Calculations with LDA in CP2K determine the thickness of a hydrogen-capped film with (10-10) faces that brings the minimum direct gap of Ge (P6_3/mmc) to 0.63 eV within 0.04 eV. Of all settings, only 3.5, 6.9, 10.4 and 13.9 Å can be used for runs.

At 10.4 Å the value is 0.74 eV.
The value is too high, and the direction is not yet known. A second run at 3.5 Å gives 1.52 eV.
Wrong way. Run at 13.9 Å on the opposite side gives 0.65 eV.
The search is complete after three runs, as this result lies within tolerance.